For Mg2Zn3CdO6 (Cm), the mean nearest-neighbour distance depends on the share of Zn replaced by Cu. The aim is to find the setting that gives 1.9872 Å within a tolerance of 0.0010 Å, and MACE-MPA-0 calculations in MACE are used for this. It is assumed that runs are possible at 0, 33.3, 66.7 and 100 % and at no other settings.

At 33.3 %, the calculation yields 2.0064 Å.
This is too high, and from a single run the direction of the next step cannot be known. A second run is therefore made at 100 %, giving 1.9874 Å.
Since this lies within the tolerance, no further run is needed.